# Search among indium-doped crystals that contain germanium for a prescribed maximum gap near the Fermi level

Target: a maximum gap near the Fermi level of 0.388 eV within 0.090 eV, among 9 indium-doped crystals that contain germanium. Each candidate was calculated individually with r2SCAN using the unnamed plane-wave code.

For each candidate, the distance to the site's neighbours is available from earlier calculations and is given in the following table.

| candidate | crystal structure | defect | mean distance to neighbours (Å) |
|---|---|---|---|
| Si5Ge7Sn2 | Imm2 | In-doped, cell of 28 atoms | 2.6090 |
| Zr3GeO8 | Cmmm | In-doped, cell of 48 atoms | 2.1640 |
| SiGe3 | P-4m2 | In-doped, cell of 64 atoms | 2.5657 |
| SiGeSnN4 | Pm | In-doped, cell of 28 atoms | 2.0578 |
| Si3Ge11 | Cm | In-doped, cell of 28 atoms | 2.5903 |
| SiGeSn2O8 | Cmm2 | In-doped, cell of 48 atoms | 2.1116 |
| BeCdGe2As4 | I-4 | In-doped, cell of 40 atoms | 2.6123 |
| Si3Ge4 | Imm2 | In-doped, cell of 28 atoms | 2.5895 |
| Si3GeSn2N8 | Pm | In-doped, cell of 28 atoms | 2.0536 |

The choice of candidates relied on earlier results for indium-doped crystals that contain germanium, in which the maximum gap near the Fermi level is mostly smaller where the distance to the site's neighbours is larger. For In-doped Si3GeSn2N8, the first candidate, the calculated maximum gap near the Fermi level is 2.480 eV. To lower the result, a candidate with a larger distance to the site's neighbours was selected: In-doped SiGe3, with 2.5657 Å. It gives 0.429 eV. This crystal is the one sought, and the search ends after two runs.